Runs with PET-OMat-S+D3(BJ) in UPET 0.3.1 determine at which biaxial strain in the (0001) plane the volume per atom of SrMgSe2 (R-3m) equals 24.355 Å³, within 0.050 Å³. The search is limited to the settings -1.5, -0.75, 0, +0.75 and +1.5 %.

We start at 0 % and obtain 24.688 Å³. The value so far is too high. Since stretching a crystal usually gives it more volume, the search moves to -0.75 %, which gives 24.457 Å³. Continuing in the same direction, we run at -1.5 %, which returns 24.225 Å³. The target of 24.355 Å³ lies between the results for -1.5 % and -0.75 %, which are neighbouring settings, but neither result falls within the tolerance. The closest is -0.75 %, with 24.457 Å³. A straight line between the two results reaches the target at about -1.08 %.

All runs described above appear in the table below, in the order in which they ran.

| strain (%) | volume per atom (Å³) |
|---|---|
| 0 | 24.688 |
| -0.75 | 24.457 |
| -1.5 | 24.225 |